**Finding the pressure that gives Ca2CdSnCl8 (P4mm) a target lattice parameter c**

Target: a lattice parameter c of 13.24 Å for Ca2CdSnCl8 (P4mm), to within 0.04 Å, by varying the pressure. Calculations were done with PBE+D3(BJ) in VASP 6.6.1. The settings open to us are limited to 0, 1.5, 3 and 4.5 GPa.

The run at 1.5 GPa comes out at 12.91 Å. Pressure usually shortens the lattice parameters, as is well established. With the value too low, the search moves to 0 GPa and obtains 13.24 Å. That falls within the tolerance, which ends the search after two runs.